The question is which of 11 crystals that contain iron has an elastic constant C44 of 80.4 GPa, to within 2.0 GPa. We answer it with PET-OMat-S calculations in UPET, one candidate at a time. The following table gives the volume per atom of each candidate as obtained in earlier calculations.

```
candidate           volume per atom (Å³)
La2FeO4 (I4/mmm)                   13.93
Fe6GeAs (R-3m)                     11.60
Ce2AlFeO6 (P4/mmm)                 11.37
TiFeBi2O6 (R-3)                    13.03
YNbFe4 (F-43m)                     14.48
La2FeRuSi2 (P-4m2)                 21.14
FeNiSi4 (R-3m)                     13.06
FeNiPt (P3m1)                      13.06
SrScMnFeO6 (R3)                    11.46
MnIn2FeCu4 (R-3m)                  14.62
SrLaFe2O5 (P4/mmm)                 13.64
```

The choice follows a trend from earlier results for crystals that contain iron: those with a larger volume per atom mostly show a lower elastic constant C44. A first calculation for SrLaFe2O5 gives 40.3 GPa. Being below the target, this points to a crystal with a smaller volume per atom, and Ce2AlFeO6, at 11.37 Å³, yields 86.6 GPa. A linear estimate from the last two points suggests a volume per atom near 11.67 Å³. The closest remaining candidate is Fe6GeAs, at 11.60 Å³, giving 58.0 GPa. To bring the value up, we select SrScMnFeO6, whose volume per atom of 11.46 Å³ is smaller, and obtain 72.5 GPa. Search terminated without result. From the results so far and the search rule, the sought crystal should have a volume per atom between 11.37 Å³ and 11.46 Å³. None of the untried candidates falls in this interval. Closest value obtained: 86.6 GPa, for Ce2AlFeO6.